Aim: find the biaxial strain in the (0001) plane at which In4SeS3 (P-3m1) has a band gap of 0.356 eV, within 0.030 eV. Method: LDA, run in SIESTA 5.4.2. Geometries come from an earlier relaxation with r2SCAN+D3(BJ). The choice is restricted to -1, 0, +1 and +2 %.

First run at 0 %: the result is 0.557 eV. The value is above the target. With only one run the direction is unclear, so -1 % is tried next, giving 0.745 eV. The last two runs, joined by a straight line, point to about +1.1 %. The run is made at +1 %, the nearest setting, and gives 0.367 eV. That meets the target of 0.356 eV within the tolerance, so no further runs are needed.

Table of runs, in order of calculation.

```
strain (%)  band gap (eV)
0                   0.557
-1                  0.745
1                   0.367
```